# Choice of share of Ti replaced by Zr for a set Debye temperature of TiB2 (P6/mmm)

Which share of Ti replaced by Zr gives TiB2 (P6/mmm) a Debye temperature of 941.1 K? The tolerance is 10.0 K. Runs with PBEsol in Quantum ESPRESSO 7.5 settle this. Runs are available only at the following settings: 0, 33.3, 66.7 and 100 %.

A first calculation at 0 % yields 1231.8 K. The opening run used the extreme setting at one end. Its value lay above the target. The remaining candidates all lie on one side of it. Of these, 66.7 % comes next. It yields 1007.5 K. By a linear estimate, the target lies near 86 %. The next run uses 100 %, which is nearest. It gives 947.0 K. The result matches the target of 941.1 K within the tolerance. The search stops after three runs.